At what biaxial strain in the (001) plane does the effective hole mass of ZrTiO4 (Cmmm) reach 1.936 mₑ, within 0.008 mₑ? This is determined by calculations with PBE in VASP 6.6.1. Runs may be made at -2, -1, 0, +1 and +2 %. No other settings are possible.

Starting at 0 %, the result is 2.113 mₑ. Too high. With one run only, the direction is unclear, and a second run at -1 % is made. It yields 1.959 mₑ. The change was in the right direction but too small. A run further on, at -2 %, gives 1.939 mₑ. The result lies within the tolerance of the target value, so the search is complete after three runs.